Search among 14 crystals of space group I4/mmm that contain germanium for a phonon-limited resistivity at 300 K of 5 μΩ cm, tolerance 1 μΩ cm. Method: r2SCAN in the unnamed plane-wave code, one candidate per run. Drude plasma energy for each candidate, known from earlier calculations:

```
candidate  Drude plasma energy (eV)
LaRu2Ge2                        4.0
Cu3Ge                           7.3
CaAg2Ge2                        5.4
SrPd2Ge2                        5.4
CaCo2Ge2                        3.8
CaNi2Ge2                        5.3
SrNi2Ge2                        5.2
WGe2                            2.8
LaRh2Ge2                        4.1
SrAg2Ge2                        5.3
LaCo2Ge2                        3.8
Pt2Ge                           7.1
CaCu2Ge2                        6.0
SrCu2Ge2                        5.9
```

The choice follows a trend seen in earlier results. For crystals of space group I4/mmm that contain germanium, those with a higher Drude plasma energy mostly have a lower phonon-limited resistivity at 300 K. We start with SrCu2Ge2. Result: 11 μΩ cm. The result is above target. We move to a higher Drude plasma energy and pick Pt2Ge (7.1 eV). Result: 6 μΩ cm. The target was 5 μΩ cm. This crystal meets it, so the search stops.